Biaxial strain in the (0001) plane as a control on the volume per atom of Si2GeSn (P3m1)

Using r2SCAN in VASP, we searched for the biaxial strain in the (0001) plane giving a volume per atom of 23.165 Å³ for Si2GeSn (P3m1), to within 0.090 Å³. Only the settings -4.5, -3, -1.5 and 0 % were accessible to the calculations.

The first run, at −1.5 %, gave 23.392 Å³. So far the value had been too high. As stretching a crystal usually gives it more volume, the search continued at −3 %, where the result was 22.936 Å³. The target of 23.165 Å³ fell between the results of two adjacent settings, −3 % and −1.5 %. Neither was within the tolerance, so the search found no setting. The closest result, 23.392 Å³, came from −1.5 %. A linear estimate placed the target near −2.2 %.